Calculations with SevenNet-0 in SevenNet are used to determine the strain along [001] under uniaxial stress at which the volume per atom of CoNi3Si2Ge2 (P4mm) comes to 12.366 Å³, within a tolerance of 0.005 Å³. Runs can be made at -1.6, -0.8, 0, +0.8 and +1.6 %, but not at values in between or beyond these.

The search opens with a run at 0 %, and the result is 12.389 Å³. The result up to this point is too high. It is known that stretching a crystal usually gives it more volume, so the setting has to be shifted accordingly, and with −0.8 % the calculation gives 12.365 Å³. The result is close enough to the target value of 12.366 Å³ to fall within the tolerance, and the search is complete after two runs. By interpolating between the results, we estimate that 12.366 Å³ exactly would correspond to about −0.767 %.